We determine, with PBE in VASP, the share of Cd replaced by Zn at which CdS (wurtzite) attains a lattice parameter c of 6.8475 Å to within 0.0300 Å. Calculations are available only at 0, 33.3, 66.7, 83.3 and 100 %.

At 83.3 %, the result is 6.3909 Å.

This is too low, and one run does not show the direction, so a second run follows at 66.7 %. It gives 6.4636 Å.

Continuing beyond the last setting to 33.3 % gives 6.6382 Å.

The direction is right, the step too small. At 0 %, further on, the result is 6.8352 Å.

With this result within tolerance, the search for 6.8475 Å ends.

Below, each run is listed in the order in which it was made.

```
share replaced (%),c (Å)
83.3,6.3909
66.7,6.4636
33.3,6.6382
0,6.8352
```